12 crystals that contain hafnium are candidates. Target band gap: 4.700 eV, within 0.200 eV. Each is calculated in turn with HSE06 in VASP.

Each candidate already has a calculated mean nearest-neighbour distance, listed below.

```
candidate,structure,mean nearest-neighbour distance (Å)
Sr2HfTiO6,P4/mmm,2.131
Ca2HfSe4,I4/mmm,2.638
HfPdSn,half-Heusler,2.729
Zr2HfTiS6O2,C2,2.193
ZrHfSiGeO8,I-4m2,1.753
Zr2HfTiS2O6,C2,2.012
Sr2HfSe4,I4/mmm,2.708
Zr2HfTiO8,C222,2.005
La2MgHfO6,R-3,2.121
HfPb2Se4,I4/mmm,2.669
HfPb3O8,Immm,2.106
ZrHfO4,I4_1/a,2.054
```

Earlier results for crystals that contain hafnium show that those with a larger mean nearest-neighbour distance mostly have a smaller band gap. This guides the choice.

1. Beginning with Sr2HfSe4, the result is 0.876 eV.
2. The value lies below the target, and a candidate with a smaller mean nearest-neighbour distance is taken: Zr2HfTiS6O2 (2.193 Å), which gives 1.603 eV.
3. The result is too low, so ZrHfSiGeO8 follows, its mean nearest-neighbour distance smaller at 1.753 Å. Result 6.718 eV.
4. The last two results, joined by a straight line, reach the target at a mean nearest-neighbour distance of approximately 1.927 Å. The next candidate is therefore Zr2HfTiO8 (2.005 Å), giving 4.657 eV.

This crystal meets the target of 4.700 eV within tolerance. Search ends.